## Finding the share of Br replaced by I that gives CsCdBr3 (cubic perovskite) a chosen density

The question was at which share of Br replaced by I the density of CsCdBr3 (cubic perovskite) reached 4.48 g/cm³, within 0.01 g/cm³. We answered it with MACE-MPA-0 calculations in MACE. The answer had to come from runs at 0, 33.3, 66.7, 83.3 and 100 %. Those were the only settings allowed.

The first run was at 33.3 %. It gave 4.55 g/cm³. This was too high. With one run only, the direction was unknown. A run at 66.7 % gave 4.61 g/cm³. The last step went the wrong way. We crossed to the other side, to 0 %. It gave 4.48 g/cm³. The target was 4.48 g/cm³, and this result fell within the tolerance. The search ended.